### Determination of the biaxial strain in the (111) plane that gives Sr2MgIrO6 (Fm-3m) a specified density

At which biaxial strain in the (111) plane does the density of Sr2MgIrO6 (Fm-3m) come to 6.402 g/cm³, within 0.010 g/cm³? Calculations with PET-OMat-S, performed in UPET 0.3.1, are used to answer this. Calculations are available only at the following settings: -1, 0, +1 and +2 %.

An initial run is made at +2 % and gives 6.231 g/cm³.

The value so far is too low. Since stretching a crystal usually lowers its density, the next run uses 0 %, which gives 6.396 g/cm³. This meets the tolerance, and the search is complete after two runs.